Goal: find which of 8 crystals of space group P4/nmm has a band gap of 1.26 eV, within 0.06 eV. We calculate the band gap one candidate at a time with PBE+D3(BJ) in the unnamed code. Each candidate comes with a known mean atomic mass, as follows:

| candidate | mean atomic mass (u) |
|---|---|
| BaMgPF | 52.9 |
| Re2B | 127.7 |
| Zr2C | 64.8 |
| LaRuAsO | 82.7 |
| InBi | 161.9 |
| PbS | 119.6 |
| BaMgAsF | 63.9 |
| BaMgSbF | 75.6 |

Earlier results for crystals of space group P4/nmm show that those with a higher mean atomic mass mostly have a smaller band gap. This guides the choice of candidates.

Starting candidate BaMgPF. Result: 1.79 eV. Since the value is too high, we try BaMgSbF, which has a higher mean atomic mass (75.6 u). Result: 1.23 eV. That settles it. This crystal is the one sought, found after two runs.